In this protocol the biaxial strain in the (001) plane is varied until the in-plane stress of VMnO4 (Cmmm), calculated with PET-OMat-S in UPET 0.3.1, matches 5.598 GPa within 0.600 GPa. Runs are available at -2, -1, +1 and +2 % and at no other setting.

Starting at +1 %, we obtain 2.983 GPa.

As the current result is too low and more stretching needs more tensile stress, the search continues on the side this indicates, with +2 %. That run gives 5.760 GPa.

The target of 5.598 GPa is thus met within the tolerance, which concludes the search.

If the runs are interpolated, the setting at which the value is exactly 5.598 GPa comes to about +1.94 %.